# A search among crystals that contain oxygen for a given mean nearest-neighbour distance

Among 14 crystals that contain oxygen, one with a mean nearest-neighbour distance of 1.7460 Å, within 0.0200 Å, is sought. Calculations with rigid-ion Morse in LAMMPS 22 Jul 2025 are run one candidate at a time.

The following table lists the candidates with their mean atomic mass, known beforehand.

```
candidate           mean atomic mass (u)
TiSiSn2O8 (Cmm2)                    36.8
Zn2SiSnO6 (P2_1/c)                  37.4
Sc2TiSiO7 (Cm)                      25.3
Zn4SiSnO8 (I-4)                     38.3
MgZn4O5 (C2/m)                      36.6
Ba2Zr7O16 (R-3)                     46.8
Sr2TiSnO6 (P4/mbm)                  43.8
Zr2TiSiO8 (I-4)                     32.2
Mg4SiGeO8 (I-4)                     23.3
Ba2ZrTiO6 (P4/mmm)                  51.0
Mg3ZnO4 (P-43m)                     25.3
MgCo5O6 (Cm)                        34.6
ZrSn3O8 (P2)                        47.9
Al2Co3GeO8 (Imm2)                   30.8
```

Earlier results for crystals that contain oxygen show a trend. Those with a higher mean atomic mass mostly have a larger mean nearest-neighbour distance. We use this to guide the choice.

Zn4SiSnO8 is the first candidate. It gives 1.8099 Å. This is too high, so the next candidate has a lower mean atomic mass: MgCo5O6, with 34.6 u. It gives 1.9802 Å. For MgCo5O6, the value moved away from the target. The rule of thumb fails here, and the mean atomic mass alone does not decide the result. The search continues. Since the value is too high, we move to a lower mean atomic mass. The candidate is Mg4SiGeO8 (23.3 u), which gives 1.7525 Å. The result for Mg4SiGeO8 is 1.7525 Å, which meets the target of 1.7460 Å. The search needed three runs.